For MgGeN2 (P3m1), we search for the strain along [0001] under uniaxial stress that brings the uniaxial stress to -1.96 GPa. A result within 0.40 GPa counts as a match. The method is r2SCAN+D3(BJ), and the program is VASP. The runs are limited to -1.6, -0.8, +0.8 and +1.6 %.

The first run is at -1.6 %. It gives -4.32 GPa.

The value so far is too low. We know that more stretching needs more tensile stress. So the next run used +0.8 %. It gave 2.17 GPa.

The last two runs give a linear estimate of about -0.73 %. The nearest available setting is -0.8 %. It gives -2.17 GPa.

So the target of -1.96 GPa is met within the tolerance. It took three runs.

The table below lists all runs in the order they were made.

```
strain (%)	uniaxial stress (GPa)
-1.6	-4.32
0.8	2.17
-0.8	-2.17
```